Selecting one of the crystals of four elements by its formation energy

Target: a formation energy of -1.185 eV/atom, within 0.100 eV/atom, among 11 crystals of four elements. Method: HSE06 in the unnamed plane-wave code, one candidate per run.

As a guide, the mean atomic mass of each candidate, already known, is listed in the following table.

```
candidate     structure  mean atomic mass (u)
RbK2Nb3O9          P3m1                  39.1
ZnCdSi2As4          I-4                  66.7
ZrTiZn2O6            R3                  36.6
SrCa5Li3Pt3          Cm                  74.5
AgAuPdSn2          P3m1                 129.7
Mn3Cd2Re3Ge4       Cmmm                 103.2
Ba2TaAlO6         Fm-3m                  57.9
ZrNb2WN4           P3m1                  64.6
TiNb2CN2         I4/mmm                  45.6
Al4CoNi2Ir         Pmmm                  59.6
Sc2FeGe2Sn4      I4/mmm                  85.1
```

For crystals of four elements, earlier results suggest that the mean atomic mass and the formation energy mostly rise together. Candidates with a higher mean atomic mass are therefore expected to have a higher formation energy.

We start with ZrTiZn2O6. Its formation energy comes out as -2.589 eV/atom. The result lies below the target, which points to a higher mean atomic mass. The next candidate is SrCa5Li3Pt3, with 74.5 u, and it gives -0.526 eV/atom. A straight line through the last two results puts the target at a mean atomic mass of about 62.4 u. Of the remaining candidates, ZrNb2WN4 comes nearest (64.6 u), and it gives -1.033 eV/atom. A linear estimate from the last two results places the target near a mean atomic mass of 61.6 u. The closest remaining candidate is Al4CoNi2Ir, with 59.6 u, which yields -0.747 eV/atom. This runs against the rule of thumb: the result for Al4CoNi2Ir lies further from the target. The mean atomic mass is therefore not the only thing that matters, and the search proceeds. Since the value is too high, the next crystal should have a lower mean atomic mass. The choice is TiNb2CN2, at 45.6 u, and it yields -1.147 eV/atom. This value satisfies the tolerance, and the search among the crystals stops with this one.